At which strain along the line at right angles to a shortest lattice vector under uniaxial stress does AlPd5I2 (single layer) reach a film height of 7.14 Å, within 0.01 Å? We settle this with MACE-MPA-0 calculations done in MACE. The calculations can be done at -1.5, -0.75, 0, +0.75 and +1.5 % and at no other settings.

The search begins at 0 %, with a result of 7.17 Å. That is too high, and one run does not tell us which way to go, so we made a second run at -0.75 %. It gives 7.20 Å. A linear estimate from the two most recent runs gives about +0.75 %. The nearest available setting is +0.75 %, which yields 7.14 Å. This result is inside the tolerance, so the search is complete.